In this example we had 11 crystals that contain indium and wanted to find one with a mean nearest-neighbour distance of 1.96 Å, within 0.03 Å. We calculated the mean nearest-neighbour distance with r2SCAN in VASP 6.6.1, one candidate at a time. For every candidate, the mean atomic mass was known in advance. It is given in the table below.

\begin{tabular}{lrr}
\hline
candidate & structure & mean atomic mass (u) \\
\hline
In7Pt3 & Im-3m & 138.90 \\
InNi & CsCl type & 86.76 \\
Sr3Sc3In2C2 & P-4m2 & 65.14 \\
ScIn5N6 & P31m & 58.59 \\
AlGaIn3Sb5 & R3m & 105.00 \\
LuAl2InO6 & R3 & 43.97 \\
ScAlGa3InN6 & R3 & 40.00 \\
In3Cu4Sn & Pmm2 & 89.67 \\
LaInCu2Te2O2 & P4mm & 83.50 \\
ZnIn2S4 & I-4 & 60.47 \\
InCo2 & P6\_3/mmc & 77.56 \\
\hline
\end{tabular}

Among crystals that contain indium, a higher mean atomic mass had mostly gone together with a larger mean nearest-neighbour distance in earlier results. This pattern helped us decide which candidate to try.

As the first candidate we took Sr3Sc3In2C2. The result was 2.62 Å.

We were above the target. Following the rule of thumb, we tried ScAlGa3InN6, whose mean atomic mass of 40.00 u is lower. The result was 1.95 Å.

That was close enough, and we had found the crystal we were after.